The aim of this part of the work was to locate the share of Al replaced by Ag for which the lattice parameter a of Al (fcc) equals 4.0611 Å within a tolerance of 0.0010 Å. The calculations were carried out with EAM in LAMMPS. Since runs are possible only at 0, 25, 50, 75 and 100 %, the answer is restricted to these values.

An initial calculation at 100 % yields 4.0898 Å. With the first run at the edge of the range giving too high a value, the search could continue in one direction only, and the run at 75 % then gave 4.0707 Å. The direction of the last step was correct, but its size was insufficient. A run further along, at 50 %, gives 4.0609 Å. This is close enough to the target of 4.0611 Å to fall within the tolerance, which ended the search.

For completeness, every run discussed in this section is collected in the following table, arranged in the order in which it was carried out.

```
share replaced (%),a (Å)
100,4.0898
75,4.0707
50,4.0609
```